The shear modulus of 12 crystals of two elements is calculated one by one with PET-OMat-S (UPET) until one reaches 39.5 GPa within 5.0 GPa.

From earlier calculations, mean nearest-neighbour distance is already available for each candidate:

\begin{tabular}{lrr}
\hline
candidate & structure & mean nearest-neighbour distance (Å) \\
\hline
In3Ag5 & Amm2 & 2.9585 \\
AlPd7 & Fm-3m & 2.7728 \\
TlBr & rock salt & 3.3861 \\
CuO & P4\_2/mmc & 1.9522 \\
CoCu2 & P-3m1 & 2.5112 \\
Nb3Co & Pm-3n & 2.6208 \\
RuO2 & Pa-3 & 1.9970 \\
AgAu7 & Fm-3m & 2.9373 \\
La2Ge & P6\_3/mmc & 3.2042 \\
Cr3Si & Pm-3n & 2.3235 \\
CoAu & P4/mmm & 2.7179 \\
Ta7Ni6 & R-3m & 2.5716 \\
\hline
\end{tabular}

Guide for the search: in earlier results for crystals of two elements, shear modulus mostly falls as mean nearest-neighbour distance rises, a larger mean nearest-neighbour distance going with a lower shear modulus.

Run 1, Cr3Si: shear modulus 144.7 GPa. Above target, so larger mean nearest-neighbour distance next: La2Ge, mean nearest-neighbour distance 3.2042 Å, gives 18.1 GPa. Estimate by straight line: mean nearest-neighbour distance ≈ 3.0553 Å. Next In3Ag5 (2.9585 Å): 18.6 GPa. To bring the result up, AlPd7 is calculated next, with a smaller mean nearest-neighbour distance of 2.7728 Å. It gives 41.7 GPa. AlPd7: 41.7 GPa. Meets 39.5 GPa. Done after four runs.